Goal: a density of 6.25 g/cm³ for GaN (zinc blende), within 0.01 g/cm³, by adjusting the biaxial strain in the (110) plane. Calculations: r2SCAN, VASP. I have -3, -2, -1 and 0 % to choose from when setting up runs, and nothing in between.

Starting at 0 %, I get 6.08 g/cm³. The result so far is too low. Since stretching a crystal usually lowers its density, I moved to −1 %, which gives 6.17 g/cm³. From a linear estimate over the last two runs, the target should be near −1.9 %. The nearest setting I can use is −2 %: 6.25 g/cm³. The target of 6.25 g/cm³ is met within the tolerance, and the search stops.